**Which of the crystals that contain potassium has the wanted volume per atom**

Which of 9 crystals that contain potassium has a volume per atom of 15.02 Å³, within 0.10 Å³? The volume per atom is calculated for one candidate at a time with PBEsol+U in Quantum ESPRESSO.

The table below gives the known mean atomic mass of every candidate.

```json
[
  {"candidate": "KMnF3", "structure": "cubic perovskite", "mean atomic mass (u)": 30.2},
  {"candidate": "KFeF3", "structure": "cubic perovskite", "mean atomic mass (u)": 30.4},
  {"candidate": "KPdF3", "structure": "cubic perovskite", "mean atomic mass (u)": 40.5},
  {"candidate": "CsRbKCrF6", "structure": "F-43m", "mean atomic mass (u)": 42.3},
  {"candidate": "Rb2KCrF6", "structure": "Fm-3m", "mean atomic mass (u)": 37.6},
  {"candidate": "KCdF3", "structure": "cubic perovskite", "mean atomic mass (u)": 41.7},
  {"candidate": "K2ZnO2", "structure": "Immm", "mean atomic mass (u)": 35.1},
  {"candidate": "K2PdO2", "structure": "Immm", "mean atomic mass (u)": 43.3},
  {"candidate": "Cs2KCrF6", "structure": "Fm-3m", "mean atomic mass (u)": 47.1}
]
```

Within crystals that contain potassium, earlier results link a higher mean atomic mass to a larger volume per atom in most cases. This points the search to the next candidate.

For Rb2KCrF6, calculated first, the result is 17.16 Å³. Too high. The next candidate should have a lower mean atomic mass, so we take KMnF3 (30.2 u). Its result is 14.99 Å³. This result lies within the tolerance, which identifies the crystal being searched for.